The goal is a crystal with a Fermi velocity of 5.46 ×10⁵ m/s, within 0.20 ×10⁵ m/s, from among 10 crystals that contain niobium. Each candidate is computed separately using AM05 in Elk. The crystal structures were relaxed beforehand with r2SCAN.

Known values of mean atomic mass for the candidates are listed below.

```
candidate         mean atomic mass (u)
NbMo (Cmmm)                      94.43
NbB2 (P6/mmm)                    38.18
NbPtRh2 (P4/mmm)                123.45
Nb2CN (P4/mmm)                   52.96
NbCu2Pt (P4/mmm)                103.77
NbPtRu2 (P4/mmm)                122.53
NbMo (CsCl type)                 94.43
NbPtMo2 (P4/mmm)                119.97
NbAl (Cmmm)                      59.94
NbS (NiAs type)                  62.48
```

Earlier results for crystals that contain niobium show that those with a higher mean atomic mass mostly have a lower Fermi velocity. This guides the choice. The calculation for NbPtMo2, the first candidate, yields 4.95 ×10⁵ m/s. A value below the target calls for a lower mean atomic mass. The choice is NbCu2Pt, whose mean atomic mass is 103.77 u, and its result is 3.05 ×10⁵ m/s. NbCu2Pt does not follow the expected trend, since its result lies further from the target. The mean atomic mass is not the only influence. The search is continued. To raise the value, a candidate with a lower mean atomic mass is taken: NbAl, at 59.94 u. The result is 5.43 ×10⁵ m/s. The result matches the target of 5.46 ×10⁵ m/s within the tolerance. This crystal is the one looked for.